Among 12 crystals of three elements, a crystal with a shear modulus of 78.24 GPa, within 3.00 GPa, is sought. The candidates are calculated individually with SevenNet-0 in SevenNet 0.13.0. Earlier calculations provide the mean nearest-neighbour distance for every candidate, as given in the following table.

```
candidate,structure,mean nearest-neighbour distance (Å)
AlInO3,cubic perovskite,2.0111
TaNbSi4,Pmma,2.5406
ScTaO4,Pc,2.0039
Be4Te3O,P-43m,1.9878
LaAgO2,R-3m,2.1657
Li3Ag3Sn2,Pmm2,2.8591
Hg6TeSe5,P3m1,2.7237
Y3GaO6,R3,2.1190
Zr2N2O,I4/mmm,2.0637
Zn2SeS,R3m,2.3923
ThCo2Ge2,P4/nmm,2.5533
V2Ni2N,P4/mmm,2.0542
```

For crystals of three elements, previous results indicate that the shear modulus is mostly lower where the mean nearest-neighbour distance is larger. The choice of candidates is guided accordingly. The first candidate is Li3Ag3Sn2, with a shear modulus of 12.15 GPa. The value lies below the target. Moving to a smaller mean nearest-neighbour distance, the next choice is V2Ni2N (mean nearest-neighbour distance: 2.0542 Å), with the result 79.48 GPa. Since the value is sufficiently close to the target of 78.24 GPa, this is the crystal that was being looked for. The search required two runs.